The biaxial strain in the (100) plane is sought at which the mean nearest-neighbour distance of Mg2PN3 (Cmc2_1) comes to 1.792 Å, to within 0.001 Å. Runs use MACE-MPA-0 with MACE. Calculations are available only at -2.4, -1.2, 0, +1.2 and +2.4 %.

The first run, at +2.4 %, gives 1.796 Å. The current result is too high, and stretching a crystal usually moves its atoms apart. The search therefore moves to +1.2 %. This gives 1.794 Å. By linear estimate from the last two runs, the target lies near 0.0 %. The run at 0 %, the closest setting available, gives 1.792 Å. The result meets the target of 1.792 Å within the tolerance. The search is complete.